**Screening crystals that contain antimony for a chosen band gap**

This section searches 8 crystals that contain antimony for a band gap of 2.255 eV, within 0.050 eV. Each candidate is calculated in turn with r2SCAN in GPAW 26.7.0. The candidates and their known mean atomic mass are listed below.

| candidate | mean atomic mass (u) |
|---|---|
| Al3GaIn2Sb5As (Cm) | 89 |
| AlIn2SbP2 (P-3m1) | 73 |
| B6Sb (R-3m) | 27 |
| SrCd2Sb2 (P-3m1) | 111 |
| Sr2Pd4SbAs2P (P4mm) | 90 |
| AlGa3Sb3As (Amm2) | 85 |
| Al3In2Sb2P3 (Cm) | 65 |
| LiAuSb (half-Heusler) | 109 |

Within crystals that contain antimony, the band gap is mostly smaller where the mean atomic mass is higher. This rule from earlier results directs the search.

The first run is for AlIn2SbP2. It gives 0.000 eV. The result is too low. So the search turns to a lower mean atomic mass. The choice is B6Sb, at 27 u. Its result is 2.276 eV. The result matches the target of 2.255 eV within the tolerance. The search ends with this crystal.